### Reaching a set lattice parameter a in NbC (rock salt) by varying the pressure

Which pressure puts the lattice parameter a of NbC (rock salt) at 4.4187 Å, within 0.0020 Å? Calculations with PET-OMAD-S in UPET 0.3.1 settle it. Runs are only available at 0, 2, 4 and 6 GPa.

A first run at 0 GPa gives 4.4520 Å.

Pressure usually shortens the lattice parameters. With the current value too high, that points to 4 GPa, and the run there gives 4.4297 Å.

The last two runs, joined by a straight line, put the target near 6.0 GPa. The closest available, 6 GPa, gives 4.4194 Å.

Close enough to 4.4187 Å, so that ends the search after three runs.

Full list of runs, in the order in which they were done:

| pressure (GPa) | a (Å) |
|---|---|
| 0 | 4.4520 |
| 4 | 4.4297 |
| 6 | 4.4194 |